Tuning the work function of TiRu (CsCl type) by thickness of a film with (110) faces

Calculations with LDA in GPAW 26.7.0 are used to find a suitable thickness of a film with (110) faces for TiRu (CsCl type). The target is a work function of 4.74 eV. The tolerance is 0.01 eV. The structures used here come from a prior relaxation with r2SCAN. Calculations are restricted to the settings 6.5, 8.6, 10.8 and 12.9 Å.

A first calculation is made at 6.5 Å. It returns 4.85 eV. The first run used the setting at one end of the range, and its value is too high. Only settings on one side of it remain. The next run uses 10.8 Å. It gives 4.74 eV. The result is close enough to the target. The search finishes after two runs.